Bulk modulus screening of crystals that contain cadmium against a target value

The aim is to find which of 9 crystals that contain cadmium has a bulk modulus of 114.9 GPa, to within 2.0 GPa. The bulk modulus is calculated for one candidate at a time with GFN1-xTB in tblite. The mean nearest-neighbour distance of each candidate is known from earlier calculations and is listed below.

| candidate | structure | mean nearest-neighbour distance (Å) |
|---|---|---|
| CdPb4Se5 | I4/mmm | 2.917 |
| CdPb5Se6 | C2/m | 2.911 |
| LiCdC12 | P6/mmm | 1.651 |
| NaCdC12 | P6/mmm | 1.668 |
| CdAg6Cl8 | Fm-3m | 2.649 |
| MgGa4CdO8 | R3m | 1.968 |
| Be4CdTe5 | I-4m2 | 2.449 |
| ZnGa4CdO8 | C2/m | 1.943 |
| MgGa4CdO8 | F-43m | 2.048 |

In earlier work on crystals that contain cadmium, those with a larger mean nearest-neighbour distance were mostly found to have a lower bulk modulus. Candidates are picked with this in mind.

1. Starting with CdPb5Se6 gives a bulk modulus of 45.5 GPa.
2. The value falls short of the target, so the next candidate should have a smaller mean nearest-neighbour distance. LiCdC12, at 1.651 Å, gives 114.0 GPa.

This meets the target of 114.9 GPa to within tolerance, and the search among the crystals ends.